**Finding the right biaxial strain in the (001) plane for a chosen band gap in Ga5As4P (I-4)**

The task is to find the biaxial strain in the (001) plane at which Ga5As4P (I-4) has a band gap of 1.32 eV, within 0.02 eV, using mBJ calculations in VASP. These values rest on structures that had already been relaxed with a different method, PBE. Here the choice is restricted: a run can be set up at -1.5, -0.75, 0, +0.75 and +1.5 %, but nowhere else.

A first calculation is made at 0 %. It returns 1.49 eV.

The value is above the target. With a single point the direction is unclear, so the next run is at −0.75 %, giving 1.53 eV.

The last step went the wrong way, so the next run is on the other side, at +0.75 %. It gives 1.39 eV.

Going by a straight line through the last two runs, the target should be near +1.50 %. The nearest setting, +1.5 %, produces 1.27 eV.

The two neighbouring settings +0.75 % and +1.5 % straddle the target of 1.32 eV, but neither result is close enough to count. The smaller miss belongs to +1.5 %, with 1.27 eV. Joining the two results with a straight line puts the target at about +1.19 %.